Matching a target density in LiAg (CsCl type) by varying the share of Li replaced by Ca

The target is a density of 5.187 g/cm³ for LiAg (CsCl type), to within 0.070 g/cm³. Runs with r2SCAN in the unnamed plane-wave code at different values of the share of Li replaced by Ca are used to locate it. The available settings for this search are 0, 33.3, 66.7 and 100 %, so the answer has to be taken from these alone.

Starting at 100 %, we obtain 4.907 g/cm³. The starting setting was at one end of the range, and the value it produced is too low. This leaves only settings on one side to try. We therefore continue with 33.3 %, which yields 5.318 g/cm³. Drawing a straight line through the two most recent points gives roughly 55 % for the target. The closest setting we can use is 66.7 %, and it yields 4.970 g/cm³. Since the settings 33.3 % and 66.7 % are neighbours and their results bracket the target of 5.187 g/cm³ without either falling within the tolerance, no available setting satisfies the requirement. The closest is 33.3 %, which gives 5.318 g/cm³. A straight-line estimate puts the target at about 46 %.